The question for InCdTeSe (P4/mmm) is at which strain along [110] under uniaxial stress its density reaches 6.82 g/cm³, within 0.01 g/cm³. We answer it with PBEsol calculations in VASP. Keep in mind that the calculations can only be done at 0, +1.5, +3 and +4.5 %.

At 0 %, the first result is 7.00 g/cm³. So far the result is too high. We know that stretching a crystal usually lowers its density, so that points to +1.5 % as the next setting. It gives 6.94 g/cm³. The straight line through the two most recent runs hits the target around +4.5 %. At +4.5 %, the nearest available setting, we get 6.82 g/cm³. That is inside the tolerance, so the search stops here after three runs.